# Finding the pressure that gives Sr2ZrTiO6 (P4mm) its target lattice parameter a

At which pressure does the lattice parameter a of Sr2ZrTiO6 (P4mm) hit 5.5855 Å, within 0.0030 Å? We find out by running PBEsol calculations in VASP 6.6.1. Keep in mind that the calculations can only be done at 0, 2, 4 and 6 GPa.

The first run, at 4 GPa, gives 5.6014 Å. So far the result is too high. We know that pressure usually shortens the lattice parameters, so that points to 6 GPa as the next setting. It gives 5.5838 Å. Close enough to the target of 5.5855 Å, so we are done after two runs.